**Finding a target density of states near the Fermi level among films with (010) faces**

The question was which of 15 films with (010) faces had a density of states near the Fermi level of 0.401 states/eV per atom, within 0.030 states/eV per atom. We calculated the density of states near the Fermi level one candidate at a time, with PBEsol in Quantum ESPRESSO.

Earlier work had computed the mean nearest-neighbour distance for all candidates. The values follow.

```
candidate        crystal structure    film  mean nearest-neighbour distance (Å)
NbW(010)                      Cmme   6.8 Å                                2.726
TiO(010)                      C2/m   8.3 Å                                2.000
CuPtSn2(010)                  Pnnm  14.1 Å                                2.626
YSc5N6(010)                   Cmmm  20.4 Å                                2.211
TaNbW2Mo2(010)                Amm2   6.8 Å                                2.707
TiIrO4(010)                 P2_1/c   9.2 Å                                1.873
YPt(010)                      Pnma   9.0 Å                                2.818
ZrTiSi4(010)                   P-1   5.0 Å                                2.468
RuGeO4(010)                   Cmmm   9.5 Å                                1.892
WMo4(010)                     Fmmm   8.9 Å                                2.649
TaW(010)                      Cmm2   4.6 Å                                2.652
ZrHfSi2(010)                Pmc2_1  15.7 Å                                2.560
ZrHf2Ti2N5(010)               Imm2   6.6 Å                                2.127
Ta4V(010)                     Fmmm   6.9 Å                                2.709
ZrTiSi2(010)                Pmc2_1   5.1 Å                                2.505
```

The choice followed earlier results for films with (010) faces. In these, the density of states near the Fermi level was mostly higher where the mean nearest-neighbour distance was larger.

A first calculation on ZrHfSi2(010) gave a density of states near the Fermi level of 0.570 states/eV per atom.

Above the target. A crystal with a smaller mean nearest-neighbour distance was needed. We took ZrTiSi4(010) (2.468 Å), which gave 0.460 states/eV per atom.

This was too high. We picked ZrHf2Ti2N5(010), with a smaller mean nearest-neighbour distance of 2.127 Å. The result was 0.393 states/eV per atom.

This was the one. It met the target of 0.401 states/eV per atom, and the search ended after three runs.